At which share of P replaced by As does LaZn2PC (P4mm) reach a volume per atom of 18.909 Å³, within 0.040 Å³? Runs with MACE-MPA-0 in MACE 0.3.16 answer this. Only 0, 25, 50, 75 and 100 % are open for calculation.

The starting run, at 100 %, yields 19.167 Å³. Starting at an end of the range gave a value that was too high. That leaves settings on one side only. The next run uses 75 % and gives 18.919 Å³. This result is close enough to 18.909 Å³, and the search ends.